At which strain along [100] under uniaxial stress does GaS (Pnnm) attain a band gap of 2.68 eV, within a tolerance of 0.01 eV? Calculations with HSE06 in the unnamed plane-wave code are used to answer this. The crystal structures used in these calculations had previously been relaxed with r2SCAN. Runs can be carried out at -1, 0, +1 and +2 % only.

The search begins at 0 %, where the result is 2.64 eV. As the value is too low and its dependence on the setting is not yet known, the next run is made at +2 %, with the result 2.54 eV. From the last two points, a linear estimate puts the target at roughly −0.8 %. Using −1 %, the nearest available setting, the calculation gives 2.68 eV. As this lies within the tolerance, the search terminates here.

The runs described above are listed below in the order in which they were performed.

| strain (%) | band gap (eV) |
|---|---|
| 0 | 2.64 |
| 2 | 2.54 |
| −1 | 2.68 |